## Search among films that contain iron for a target maximum atomic spin moment

Which of 12 films that contain iron has a maximum atomic spin moment of 3.04 μB, within 0.06 μB? I calculated the maximum atomic spin moment with PBEsol in Quantum ESPRESSO 7.5, one candidate at a time.

For each candidate, the density of states near the Fermi level is already known from earlier calculations. I collect these values in the following table.

| candidate | crystal structure | film | DOS within 0.2 eV of the Fermi level (states/eV per atom) |
|---|---|---|---|
| Ga2Fe5B3(001) | – | 7 Å, Ga at the surface | 0.71 |
| Fe2As(100) | P4/nmm | 8.9 Å | 0.96 |
| Fe4Ni(010) | Fmmm | 5.9 Å | 0.93 |
| FeNi2(001) | P2/m | 18.1 Å | 0.98 |
| Fe3NiB2(110) | Fmm2 | 5.4 Å | 0.72 |
| MnFe2Co2(001) | C2/m | 8.9 Å | 1.08 |
| FeCo(100) | Cmmm | 5.6 Å | 1.08 |
| Mn2Fe3(001) | C2/m | 13.3 Å | 1.17 |
| FeNiPd(010) | Imm2 | 5.3 Å | 1.20 |
| FeCo2NiB2(110) | Fmm2 | 3.6 Å | 0.97 |
| Fe2TeSe(100) | Pmmn | 5.8 Å | 1.04 |
| Fe3Ge(111) | Cu3Au type | 8.3 Å | 0.66 |

For films that contain iron, earlier results indicate that a higher density of states near the Fermi level mostly goes with a larger maximum atomic spin moment, and I chose the candidates with this in mind.

The first candidate is Ga2Fe5B3(001), and its maximum atomic spin moment comes out as 1.65 μB.

The result lies below the target, so the next candidate was FeNiPd(010), with a higher density of states near the Fermi level of 1.20 states/eV per atom. Its result is 3.05 μB.

So this is the crystal that the search was meant to find, reached after two runs.